The question addressed is which of 10 films that contain gallium has an ionisation energy of 4.96 eV, within 0.04 eV. The ionisation energy is calculated one candidate at a time with LAK in VASP 6.6.1. All calculations were performed on structures previously relaxed with PBE.

For each candidate, the band gap has been determined in earlier calculations. These values are collected in the table below.

<table>
<tr><th>candidate</th><th>crystal structure</th><th>film</th><th>band gap (eV)</th></tr>
<tr><td>Ga2In3As5(100)</td><td>I-4m2</td><td>8.5 Å</td><td>1.256</td></tr>
<tr><td>Ga3B2N5(110)</td><td>–</td><td>8 Å, B at the surface</td><td>1.492</td></tr>
<tr><td>AlGa2As3(100)</td><td>I-4m2</td><td>4.1 Å</td><td>2.015</td></tr>
<tr><td>AlGaInP3(010)</td><td>Cm</td><td>4.0 Å</td><td>2.476</td></tr>
<tr><td>GaAlP2(11-20)</td><td>P3m1</td><td>5.8 Å</td><td>1.663</td></tr>
<tr><td>AlGaIn2As4(010)</td><td>Cm</td><td>4.2 Å</td><td>2.081</td></tr>
<tr><td>GaInSbAs(11-20)</td><td>R3m</td><td>8.8 Å</td><td>1.173</td></tr>
<tr><td>GaN(110)</td><td>zinc blende</td><td>4.8 Å</td><td>1.522</td></tr>
<tr><td>Ga2SbAs(11-20)</td><td>P3m1</td><td>10.6 Å</td><td>1.081</td></tr>
<tr><td>GaIn4Sb3As2(11-20)</td><td>R3m</td><td>9.0 Å</td><td>0.984</td></tr>
</table>

The selection is guided by a trend seen in earlier results for films that contain gallium: where the band gap is larger, the ionisation energy is mostly higher as well. A first calculation was made for AlGaIn2As4(010), giving 5.50 eV. Since the result was too high, GaN(110) was chosen next for its smaller band gap of 1.522 eV. A value of 5.81 eV was obtained. With GaN(110), the result moved in the wrong direction, contrary to the rule of thumb. The band gap alone is evidently not decisive, and the search was carried on. Since the result was too high, GaIn4Sb3As2(11-20) was chosen next for its smaller band gap of 0.984 eV. A value of 4.90 eV was obtained. The linear estimate based on the last two results is a band gap of about 1.019 eV. Since Ga2SbAs(11-20), with 1.081 eV, comes nearest among the remaining candidates, it was chosen, and 4.96 eV was found. This crystal is therefore taken to be the one sought, and the search is concluded after four runs.